The aim here is to find the thickness of a film with (110) faces at which BAs (zinc blende) has a mean nearest-neighbour distance of 2.0617 Å, give or take 0.0030 Å. Each run uses SevenNet-l3i5 in SevenNet 0.13.0. For this, the options are 5.1, 8.5, 11.9 and 15.3 Å, with nothing outside that list.

First up is 5.1 Å, giving 2.0029 Å. Run one used an extreme setting, and its value was too low. That leaves settings on one side only, and 11.9 Å comes next, giving 2.0522 Å. Since the last step helped but fell short, we continue to 15.3 Å. The result is 2.0599 Å. That falls within tolerance, which finishes the search in three runs.